Our goal is a crystal with a Fermi velocity of 7.3 ×10⁵ m/s, within 0.2 ×10⁵ m/s, among 8 crystals that contain manganese. With MS2 in GPAW 26.7.0, we calculate one candidate at a time until we find one. We can use the mean atomic mass, which is already known for all candidates, and which the table below lists.

| candidate | structure | mean atomic mass (u) |
|---|---|---|
| MnHg | CsCl type | 127.8 |
| Mn3Al | Fm-3m | 47.9 |
| MnZn | CsCl type | 60.2 |
| Mn2TeSe | P4/mmm | 79.1 |
| MnNi3 | Cu3Au type | 57.8 |
| MnAu2Sn | Heusler | 141.9 |
| Mn3Ge | Cu3Au type | 59.4 |
| MnPd | CsCl type | 80.7 |

Among crystals that contain manganese, earlier results show that the Fermi velocity is mostly higher when the mean atomic mass is higher, which gives us a sensible order in which to test the candidates. Our first choice is MnAu2Sn. Its Fermi velocity is 9.0 ×10⁵ m/s. Because the value is above the target, we look for a lower mean atomic mass and take MnHg (127.8 u). Its result is 7.3 ×10⁵ m/s. The search among the crystals is complete, since this one meets the target of 7.3 ×10⁵ m/s.